The goal is a mean nearest-neighbour distance of 2.464 Å for Pt2Si (I4/mmm), within 0.001 Å. We look for the pressure that gives it. The runs use r2SCAN in VASP. Nothing between the listed points is computed. The available settings are 0, 2.5, 5 and 7.5 GPa.

The first run is at 0 GPa. It gives 2.473 Å. Right now we are too high. From physics, pressure usually brings the atoms closer together. So the next run should use 5 GPa. That run gives 2.455 Å. From a straight line through the last two runs, the target sits at roughly 2.5 GPa. Running at 2.5 GPa, the closest option, gives 2.464 Å. This is close enough to 2.464 Å. We are done, after three runs.